Using r2SCAN in VASP 6.6.1, I search for the biaxial strain in the (110) plane at which the density of Si3N4 (Fd-3m) equals 4.14 g/cm³, within 0.01 g/cm³. I can only run the calculation at the following settings: -1.6, -0.8, 0, +0.8 and +1.6 %.

At 0 % the calculation gives 4.03 g/cm³. My result is too low at this point. Since stretching a crystal usually lowers its density, the next setting should be -0.8 %. It gives 4.09 g/cm³. The linear estimate from the last two runs puts the target at about -1.47 %. The nearest setting I can use is -1.6 %, and there I get 4.14 g/cm³. That meets the tolerance, and the search is complete.